Search across 9 crystals of space group I-4. Target band gap: 0.4 eV ± 0.1 eV. Each candidate is run with PBEsol in GPAW 26.7.0. Before this step, each structure was relaxed with r2SCAN.

Known mean atomic mass for each candidate:

| candidate | mean atomic mass (u) |
|---|---|
| Be2GeSnAs4 | 63.63 |
| NaLaZrHfO6 | 52.76 |
| NaInW2O8 | 52.79 |
| Ga2CuAuS4 | 66.03 |
| TiSnS4 | 49.14 |
| Al2CuAuS4 | 55.34 |
| In2CuAuS4 | 77.30 |
| AlTlAg2S4 | 71.92 |
| Na2BeSnS4 | 37.74 |

Guide for the selection: in earlier results for crystals of space group I-4, mean atomic masses and band gaps mostly move in opposite directions. The first crystal calculated is TiSnS4, with a band gap of 0.9 eV. The result is above target, so Al2CuAuS4, with a higher mean atomic mass of 55.34 u, is next. It gives 1.1 eV. Al2CuAuS4 moves away from the target despite its mean atomic mass. The rule of thumb is only rough. Result too high. Next candidate Be2GeSnAs4, mean atomic mass 63.63 u, higher than before. Result 0.6 eV. From a linear estimate, the target lies at a mean atomic mass of about 66.95 u. Ga2CuAuS4 has 66.03 u and yields 0.3 eV. That matches the target of 0.4 eV, so this crystal is the answer. Search closed after four runs.